# A target lattice parameter a among crystals with the Heusler structure that contain osmium

Calculations with PBEsol in GPAW are made one candidate at a time, to find which of 9 crystals with the Heusler structure that contain osmium has a lattice parameter a of 5.974 Å, within 0.010 Å. For every candidate, the mean atomic mass is known in advance, as follows.

| candidate | mean atomic mass (u) |
|---|---|
| TaAlOs2 | 147.10 |
| Ta2OsMo | 162.02 |
| Ta2OsW | 183.99 |
| VAlOs2 | 114.60 |
| Ni2OsSi | 83.93 |
| Ta2VOs | 150.77 |
| AlOs2Mo | 125.85 |
| Al2RhOs | 86.78 |
| NbAlOs2 | 125.09 |

Guided by earlier results for crystals with the Heusler structure that contain osmium, the search relies on the finding that those with a higher mean atomic mass mostly show a larger lattice parameter a. First up is AlOs2Mo, with a result of 6.093 Å. Too high, then. Next is VAlOs2, whose mean atomic mass of 114.60 u is lower, and it yields 5.981 Å. That matches the target of 5.974 Å, so this crystal is the one sought.